Which of the films that contain potassium has the wanted electron affinity

Here the question is which of 10 films that contain potassium gives an electron affinity of 1.635 eV. A deviation of 0.060 eV is allowed. The electron affinity is calculated candidate by candidate, using HSE06@PBE in GPAW. A separate method was used for the structures. They were relaxed with PBE first. The table below shows the band gap for each candidate. These values come from earlier calculations.

```
candidate       crystal structure    film  band gap (eV)
CsKBr2(11-20)                R-3m   5.0 Å           5.17
KMgSb(100)                 P4/nmm   4.8 Å           1.61
KClO3(100)                   Pnma   6.9 Å           6.93
KCl(110)                CsCl type  10.9 Å           5.44
K2SiF6(110)                 Fm-3m  11.7 Å           8.85
KF(001)                 rock salt  16.3 Å           7.11
K2PtF6(10-10)               P-3m1  20.4 Å           4.60
K4ZnP2(11-20)                R-3m  14.1 Å           1.05
K3BrCl2(11-20)              P-6m2   6.7 Å           5.07
K2PdC2(11-20)               P-3m1  10.4 Å           2.14
```

The choice is guided by earlier results. In films that contain potassium, the band gap and the electron affinity mostly move in opposite directions. A larger band gap points to a smaller electron affinity.

Start with K4ZnP2(11-20). The calculation gives 2.157 eV. The result is above the target. A crystal with a larger band gap is needed. K2PdC2(11-20) has a band gap of 2.14 eV, and it gives 1.371 eV. Use a straight line through the two latest results. It suggests a band gap of about 1.77 eV. The nearest candidate left is KMgSb(100), at 1.61 eV. It gives 1.851 eV. Consider where the search now stands. Judging by the results and the search rule, the wanted band gap lies between 1.61 eV and 2.14 eV. Every candidate still untried falls outside this interval. The best result so far is that of KMgSb(100). It reached 1.851 eV. The search therefore closes without a match.